This section records a search for the thickness of a film with (10-10) faces that brings the density of states near the Fermi level of Nb2N (P-31m) to 0.572 states/eV per atom, with a tolerance of 0.008 states/eV per atom. All runs use r2SCAN in the unnamed plane-wave code. Before these calculations, the crystal structures were relaxed with PBEsol. Calculations are available only at the following settings: 4.6, 9.1, 13.7 and 18.2 Å.

A first calculation at 9.1 Å gives 0.641 states/eV per atom.

This is too high, and one run does not show which way to move, so a second run is made at 13.7 Å. It gives 0.576 states/eV per atom.

The result agrees with the target of 0.572 states/eV per atom within the tolerance, so the search stops here.